### Which of the point defects in crystals that contain carbon has the wanted defect formation energy

Out of 12 point defects in crystals that contain carbon, I wanted one whose defect formation energy came to 5.3 eV within 0.2 eV. I ran PBEsol calculations in Quantum ESPRESSO, one candidate after another.

For each candidate, the outward shift of the neighbours from earlier calculations is shown in the table.

```
candidate  crystal structure                                                                  defect  mean outward shift of neighbours (Å)
Zr2AlC              P6_3/mmc                                     Zr-on-Al antisite, cell of 32 atoms                                  0.01
Nb2SeCO2                P2_1                      Nb vacancy (next to 2 C and 2 O), cell of 23 atoms                                  0.26
HfTi2CN2               P-3m1                                            Ti vacancy, cell of 23 atoms                                  0.08
TaNb3C4                Pm-3m                                     Nb-on-Ta antisite, cell of 32 atoms                                  0.01
NbVCN                   P3m1  Nb vacancy, −1.5% biaxial strain in the (0001) plane, cell of 35 atoms                                  0.04
Zr4Al2CN               P-3m1                                             N vacancy, cell of 31 atoms                                  0.06
TaNbC2                P4/mmm                                     Nb-on-Ta antisite, cell of 32 atoms                                  0.01
Zr2Hf2C3                 R3m                               C vacancy (site 2 of 3), cell of 27 atoms                                  0.06
Nb3AlC2             P6_3/mmc                                     Nb-on-Al antisite, cell of 48 atoms                                  0.02
Zr2CS               P6_3/mmc                                             C vacancy, cell of 31 atoms                                  0.07
Si2CSO                    Cc                                             C vacancy, cell of 29 atoms                                 −0.14
In2CS                    R3m                              In vacancy (4-fold site), cell of 27 atoms                                  0.37
```

Among point defects in crystals that contain carbon, earlier results showed outward shift of the neighbours and defect formation energy mostly rising together: a larger outward shift of the neighbours usually meant a higher defect formation energy. This guided the choice.

The first candidate was the C vacancy in Si2CSO, and its defect formation energy came out as 1.6 eV.

The result fell short, so the next pick was the Ti vacancy in HfTi2CN2, which has a larger outward shift of the neighbours (0.08 Å). That gave 5.4 eV.

That was within the tolerance of the target, so this crystal was the one I was looking for.